At which pressure does the change in volume per atom of Ga2SbAs (R3m) reach -4.1 %, within 0.5 %? PBE calculations in VASP 6.6.1 answer this. The available settings are 1.5, 3, 4.5 and 6 GPa, and no others.

At 4.5 GPa, the first result is -7.1 %. The result is below the target, and the direction to move is not yet known. A run at 1.5 GPa gives -2.7 %. A linear estimate based on the last two runs gives about 2.5 GPa. The closest setting available is 3 GPa, with -5.1 %. No setting reaches the target -4.1 % within the tolerance. The target lies between the results for the neighbouring settings 1.5 GPa and 3 GPa, and the closer one is 3 GPa with -5.1 %. Linear interpolation puts the target at about 2.4 GPa.